To find which of 13 crystals of space group R-3c that contain oxygen reaches a density of 5.46 g/cm³ within 0.20 g/cm³, the candidates are calculated one by one with SevenNet-l3i5 in SevenNet. The mean atomic mass is already known for every candidate and is listed below.

| candidate | mean atomic mass (u) |
|---|---|
| InBO3 | 35 |
| LaAlO3 | 43 |
| In2O3 | 56 |
| Sr3LiRuO6 | 42 |
| Ca3LiRuO6 | 29 |
| SeO3 | 32 |
| NiBiO3 | 63 |
| Zr3O | 72 |
| LuAsO3 | 60 |
| Hf3O | 138 |
| YGaO3 | 41 |
| CdCO3 | 34 |
| ZrPb4O6 | 92 |

Earlier results for crystals of space group R-3c that contain oxygen show that those with a higher mean atomic mass mostly have a higher density. This guides the choice among the candidates.

A first calculation for NiBiO3 yields 9.22 g/cm³. To bring the value down, the next candidate is Ca3LiRuO6, whose mean atomic mass is lower at 29 u. The result is 3.97 g/cm³. Linear estimation from the last two results gives a mean atomic mass of about 39 u. Of the remaining crystals, YGaO3, at 41 u, lies nearest, and it yields 6.02 g/cm³. The last two results, joined by a straight line, point to a mean atomic mass of about 38 u. With 35 u, InBO3 comes closest of the remaining candidates. Its result is 5.29 g/cm³. The tolerance is satisfied, which identifies this crystal as the one the search was looking for.